The task is to find, among 10 crystals of space group Imm2, one with a mean nearest-neighbour distance of 1.7776 Å, to within 0.0400 Å. Each candidate is calculated separately with r2SCAN+D3(BJ) in VASP 6.6.1. The table below lists each candidate with its mean atomic mass, which is known in advance.

\begin{tabular}{lr}
\hline
candidate & mean atomic mass (u) \\
\hline
ReMo3S8 & 61 \\
InB7N8 & 19 \\
AlB3N4 & 14 \\
GeC & 42 \\
Ga3As2P & 65 \\
ScB7N8 & 15 \\
NbW3Se8 & 106 \\
AlB7N8 & 13 \\
Ga3SbAsP & 73 \\
GaB7N8 & 16 \\
\hline
\end{tabular}

Earlier data on crystals of space group Imm2 show a tendency that helps here. Those with a higher mean atomic mass mostly also have a larger mean nearest-neighbour distance, and the next candidate is chosen accordingly.

The search starts with InB7N8, which gives 1.4980 Å.

Since the result lies below the target, we turn to a crystal with a higher mean atomic mass. This is GeC, at 42 u, and it gives 1.7535 Å.

The search ends with this crystal, after two runs.